## Candidates from crystals that contain aluminium for a given bulk modulus

Using UPET with PET-OMat-S, candidates among 13 crystals that contain aluminium are calculated one by one until one has a bulk modulus of 169.6 GPa, within 5.0 GPa.

Earlier calculations give the formation energy of each candidate:

| candidate | structure | formation energy (eV/atom) |
|---|---|---|
| MnAl2FeSn2 | P-4m2 | −0.081 |
| Al2GaTlSb4 | P-4m2 | −0.060 |
| TiAlCoRh | P4mm | −0.739 |
| Al5Co2Ir3 | C2/m | −0.810 |
| Al2CoCu2 | R3m | −0.008 |
| TiAl4Mo | Amm2 | −0.299 |
| Al2Ga6AsP7 | P3m1 | −0.446 |
| Al5In3Au4 | P-42m | −0.336 |
| TaAl2Pt | I4/mmm | −0.311 |
| Al2Ga2InP5 | I-4m2 | −0.452 |
| AlGa2InSb3As | Cm | −0.162 |
| Al2GaIn5As8 | Pm | −0.290 |
| AlGa2In3As3P3 | P31m | −0.274 |

Choice of candidate uses a trend from earlier results: among crystals that contain aluminium, those with a higher formation energy mostly have a lower bulk modulus. The first calculation, for Al2CoCu2, gives 120.4 GPa. The result lies below the target. The next candidate therefore has a lower formation energy: AlGa2In3As3P3, at −0.274 eV/atom, which gives 58.8 GPa. The result for AlGa2In3As3P3 moved away from the target, against the rule of thumb. So the formation energy is not all that counts. To bring the value up, Al5Co2Ir3 is chosen (formation energy −0.810 eV/atom, lower). Result: 204.2 GPa. The last two results, joined by a straight line, point to a formation energy of about −0.682 eV/atom. Taking TiAlCoRh, at −0.739 eV/atom, gives 171.3 GPa. Close enough to 169.6 GPa, so this crystal is the answer. Stopped after four runs.